# Finding the pressure at which BaZrAl2O6 (R32) reaches a target lattice parameter a

We sought the pressure at which the lattice parameter a of BaZrAl2O6 (R32) reaches 5.3186 Å, within 0.0020 Å, using rigid-ion Morse calculations in LAMMPS. Within this study, runs can be made at 0, 2, 4 and 6 GPa and at no other setting.

The first run, at 0 GPa, gives 5.3523 Å. At this stage the result was too high. It is known that pressure usually shortens the lattice parameters, so 2 GPa was chosen next, giving 5.3356 Å. A straight line through the last two runs reaches the target at about 4.0 GPa. The nearest available setting, 4 GPa, gives 5.3198 Å. This lies within the tolerance, and the search for 5.3186 Å ended after three runs.